## Crystals of space group P-3m1: selection of a crystal with a given minimum direct gap

This search concerns 11 crystals of space group P-3m1, of which one with a minimum direct gap within 0.100 eV of 2.071 eV is to be found. Each candidate is evaluated separately in GPAW 26.7.0 with HSE06@PBE. All structures were relaxed beforehand with PBE+D3(BJ), and these geometries were kept for the present calculations. For guidance, the mean atomic mass of every candidate, known in advance, is tabulated below.

```json
[
  {"candidate": "Zr2SeS3", "mean atomic mass (u)": 59.6},
  {"candidate": "ZnAl2SiO6", "mean atomic mass (u)": 24.3},
  {"candidate": "ZnCd2Cl6", "mean atomic mass (u)": 55.9},
  {"candidate": "AlBN2", "mean atomic mass (u)": 16.5},
  {"candidate": "ZrSeS", "mean atomic mass (u)": 67.4},
  {"candidate": "Sb2S3", "mean atomic mass (u)": 67.9},
  {"candidate": "ZrP2H2O6", "mean atomic mass (u)": 22.8},
  {"candidate": "ZrHfSe2S2", "mean atomic mass (u)": 82.0},
  {"candidate": "ZnCd2Br6", "mean atomic mass (u)": 85.5},
  {"candidate": "Ga2SeS", "mean atomic mass (u)": 62.6},
  {"candidate": "ZrSnSe4", "mean atomic mass (u)": 87.6}
]
```

In earlier results for crystals of space group P-3m1, the mean atomic mass and the minimum direct gap mostly move in opposite directions: a higher mean atomic mass goes with a smaller minimum direct gap. This trend is used in selecting the next candidate. Sb2S3 was calculated first and yielded 0.732 eV. As the last result is too low, ZnCd2Cl6, with a lower mean atomic mass (55.9 u), was calculated next and gave 4.907 eV. A linear estimate from the last two points places the target near a mean atomic mass of 64.1 u. The closest remaining candidate is Ga2SeS, at 62.6 u, which yielded 2.012 eV. With this result inside the tolerance, the search among the crystals was concluded after three runs.